Matching a wanted density among crystals of space group Pm that contain phosphorus

In this exercise we look among 8 crystals of space group Pm that contain phosphorus for one with a density of 3.617 g/cm³, within 0.060 g/cm³. The density is calculated for one candidate at a time with LAK in VASP 6.6.1.

To guide the choice, the table below lists the mean atomic mass of each candidate, which is already known.

\begin{tabular}{lr}
\hline
candidate & mean atomic mass (u) \\
\hline
AlIn3P4 & 62 \\
Al2GaInP4 & 45 \\
Al3GaAs2P2 & 45 \\
Ga4SbAs2P & 73 \\
Y3Sc3FeSbP & 68 \\
Al3BAs2P2 & 38 \\
Al3InAs2P2 & 51 \\
Ga2In2SbAs2P & 84 \\
\hline
\end{tabular}

For crystals of space group Pm that contain phosphorus, earlier results suggest that a higher mean atomic mass mostly goes with a higher density. This trend helps us decide which candidate to try next. As a first candidate we take Ga4SbAs2P, which gives 4.872 g/cm³. Too high. A crystal with a lower mean atomic mass should bring us closer, so we try Al2GaInP4 with 45 u, which gives 3.387 g/cm³. A straight line through the last two results puts the target at a mean atomic mass of about 49 u. Of the candidates left, Al3InAs2P2 is closest, at 51 u. It gives 3.599 g/cm³. That makes this crystal the one sought, and no further candidates need to be checked.